### Candidate search for a specified longitudinal speed of sound among crystals that contain silver

Calculations with PBEsol in Quantum ESPRESSO 7.5 were run on one candidate at a time to find which of 14 crystals that contain silver had a longitudinal speed of sound of 2.3 km/s, within 0.1 km/s. For each candidate, volume per atom was available from earlier calculations and is shown here.

```
candidate          volume per atom (Å³)
InTlAg2I4 (I422)                 31.489
Mg2AgSb (Heusler)                20.878
Al3Ag (P-6m2)                    16.321
SrAg2Se2 (P-3m1)                 23.703
Cs2InAgF6 (Fm-3m)                18.256
Ag2BrCl (P4/mmm)                 21.605
Li2AgCl3 (Immm)                  17.952
CuAg7 (Fm-3m)                    16.074
AlAgS2 (I-42d)                   20.685
KAg3Cl4 (Pm-3m)                  22.098
AlAg (R-3m)                      16.211
KAg3Br4 (Pm-3m)                  25.123
AgHF2 (R-3m)                     13.923
Y3Ag2Ir (P-3m1)                  21.518
```

For crystals that contain silver, earlier results indicated that longitudinal speed of sound mostly fell as volume per atom rose, with a larger volume per atom giving a lower longitudinal speed of sound. Candidates were chosen accordingly.

1. Starting with Li2AgCl3, the result was 4.2 km/s.
2. To bring the value down toward the target, KAg3Br4 was taken next for its larger volume per atom of 25.123 Å³. The result was 3.1 km/s.
3. A straight line through the last two results put the target at a volume per atom of about 30.338 Å³. Of the remaining candidates, InTlAg2I4 came nearest, with 31.489 Å³, and it gave 2.3 km/s.

With a result within the tolerance around the target of 2.3 km/s, this crystal was taken as the match after three runs.